Which strain along [100] under uniaxial stress yields the wanted mean nearest-neighbour distance in SiGe2Pb (Pmm2)

The goal is the strain along [100] under uniaxial stress at which SiGe2Pb (Pmm2) has a mean nearest-neighbour distance of 2.590 Å, to within 0.002 Å. Each run uses LAK in VASP 6.6.1. Runs are possible only at 0, +1.5, +3 and +4.5 %.

The first run, at 0 %, gives 2.569 Å. The value so far is too low. Since stretching a crystal usually moves its atoms apart, the next setting is +3 %. It gives 2.589 Å. This meets the target, 2.590 Å, within the tolerance. The search took two runs.